Goal: find the biaxial strain in the (110) plane at which ZrO2 (P4_2/nmc) has a band gap of 5.19 eV, give or take 0.01 eV. Method: G0W0@PBE in ABINIT. All structures come from an earlier relaxation with PBE. For this check, the available settings are -3.6, -2.4, -1.2 and 0 %, so the answer has to come from one of those.

Run 1 at 0 % comes out at 5.47 eV.

The value from the first run is too high, and that run used the end setting of the range. So the only settings worth trying are on the opposite side. With -1.2 % the result is 5.42 eV.

Good direction, too small a step. At -2.4 % the result is 5.33 eV.

The last two runs, joined by a straight line, hit the target at roughly -4.3 %. -3.6 % is the nearest setting I can use, and it gives 5.18 eV.

Close enough to the target of 5.19 eV. Done after four runs.

Below is the full list of runs, in the order I made them.

| strain (%) | band gap (eV) |
|---|---|
| 0 | 5.47 |
| -1.2 | 5.42 |
| -2.4 | 5.33 |
| -3.6 | 5.18 |